## Finding a target mean nearest-neighbour distance among crystals of space group P-6m2

Goal: pick, from 13 crystals of space group P-6m2, a crystal with a mean nearest-neighbour distance of 2.68 Å within 0.05 Å. The mean nearest-neighbour distance comes from PBE runs in SIESTA, one candidate at a time. The following table gives the mean atomic mass of every candidate.

| candidate | mean atomic mass (u) |
|---|---|
| Ni3Au3Sn2 | 126 |
| CaAlSi | 32 |
| MgGa2SiO6 | 29 |
| HfNbN2 | 75 |
| Na8InHg3Pb4 | 108 |
| Li2SeO | 27 |
| Sc2AlGaO6 | 28 |
| LiCo6P4 | 44 |
| HfTaNi6 | 89 |
| ZrTiGe2 | 71 |
| NbAlW | 101 |
| Ag6TeC | 98 |
| BaAgBi | 151 |

Earlier results show a trend within crystals of space group P-6m2. A higher mean atomic mass mostly comes with a larger mean nearest-neighbour distance, which points to the next candidate.

1. We start with Na8InHg3Pb4, which gives 3.14 Å.
2. That is too high, so the next candidate has a lower mean atomic mass: HfNbN2, at 75 u. It gives 2.24 Å.
3. A linear estimate places the target at about 91 u in mean atomic mass, so we run HfTaNi6, whose mean atomic mass of 89 u is nearest. The result is 2.53 Å.
4. Fitting a straight line to the last two points gives a mean atomic mass of roughly 96 u. Of the remaining crystals, Ag6TeC comes closest at 98 u. It yields 2.50 Å.
5. Against expectation, Ag6TeC shifts the result away from the target. We conclude that mean atomic mass alone does not control it and continue. To raise the value, we pick a crystal with a higher mean atomic mass, NbAlW at 101 u. It gives 2.70 Å.

The target of 2.68 Å is met by NbAlW at 2.70 Å. The search takes five runs.